## Finding a target mean nearest-neighbour distance among crystals that contain cobalt

Calculations in VASP 6.6.1 with r2SCAN give the mean nearest-neighbour distance of one candidate at a time. The search covers 8 crystals that contain cobalt. The target is 2.2874 Å, within 0.0200 Å.

The mean atomic mass of each candidate is already known:

```
candidate     structure  mean atomic mass (u)
CoB           NiAs type                  34.9
Co2PdS4          spinel                  50.4
CoGe          CsCl type                  65.8
MnCo3        Cu3Au type                  57.9
Nb4Co4Si3Ge       P-43m                  63.7
VCo           CsCl type                  54.9
Mg2ZnCoF8           P-1                  27.1
CoCu8            I4/mmm                  63.0
```

We can use a trend here. Earlier results for crystals that contain cobalt show that the mean nearest-neighbour distance is mostly larger where the mean atomic mass is higher. This points to the next candidate. We start with CoCu8. The result is 2.5318 Å. That is too high. So a crystal with a lower mean atomic mass comes next: Co2PdS4, whose mean atomic mass is 50.4 u. It gives 2.2573 Å. Next comes a linear estimate: a mean atomic mass of about 51.8 u. That points to VCo, whose mean atomic mass is 54.9 u. It gives 2.5020 Å. Summary of the search: three runs in total, and no crystal found. Judging by the results and the guiding rule, the wanted mean atomic mass lies between 50.4 u and 54.9 u. No untried candidate has a value in this interval. Nearest was Co2PdS4, with 2.2573 Å.